Setting the biaxial strain in the (001) plane to reach a wanted mean nearest-neighbour distance for Si3GeSn2 (Imm2)

In this exercise we ask at which biaxial strain in the (001) plane the mean nearest-neighbour distance of Si3GeSn2 (Imm2) reaches 2.429 Å, within 0.002 Å. We answer it with LDA calculations in CP2K. Keep in mind that results can be obtained for -2, -1, 0, +1 and +2 % only, so those are the settings we can check.

Run one is at 0 % and yields 2.448 Å.

So far the result is too high. Here it helps that stretching a crystal usually moves its atoms apart. Following that, we move to -1 %, which gives 2.438 Å.

A linear estimate from the last two runs puts the target at roughly -1.9 %. The nearest setting we can use is -2 %, which gives 2.428 Å.

That is within the tolerance of the target, so no further runs are needed.